Films that contain sodium screened by ionisation energy

We search 11 films that contain sodium for a crystal whose ionisation energy is 5.79 eV to within 0.08 eV. Each candidate is calculated separately with HSEsol, using VASP. Before these calculations, all structures were relaxed with a different method, PBE.

For each candidate, the band gap is available from earlier calculations:

| candidate | crystal structure | film | band gap (eV) |
|---|---|---|---|
| NaCrSe2(11-20) | R-3m | 7.6 Å | 0.99 |
| Na2ZnHgSb2(100) | – | 9 Å, Hg at the surface | 0.23 |
| NaCuO2(010) | C2/m | 8.3 Å | 1.44 |
| NaLaO2(110) | I4_1/amd | 6.8 Å | 3.15 |
| CsNaF2(11-20) | R-3m | 5.7 Å | 5.60 |
| NaYbS2(11-20) | R-3m | 7.8 Å | 3.54 |
| Na2ZnSnSb2(100) | – | 9 Å, Sn at the surface | 0.77 |
| Na4MgTe2Cl2(100) | I4/mmm | 11.8 Å | 2.13 |
| NaAgO(110) | half-Heusler | 4.0 Å | 2.01 |
| Na2MgZnSb2(100) | – | 9 Å, Mg at the surface | 0.87 |
| NaAuTe(11-20) | P6_3/mmc | 7.1 Å | 2.24 |

Among films that contain sodium, a larger band gap has mostly gone with a higher ionisation energy in earlier results. This guides which candidate to try next.

We start with NaLaO2(110), which gives 4.63 eV. The result lies below the target, so we pick CsNaF2(11-20), whose band gap of 5.60 eV is larger. Its result is 6.55 eV. The value is too high. NaYbS2(11-20), whose band gap is smaller at 3.54 eV, comes next and gives 5.82 eV. This crystal therefore meets the target of 5.79 eV, and the search is complete.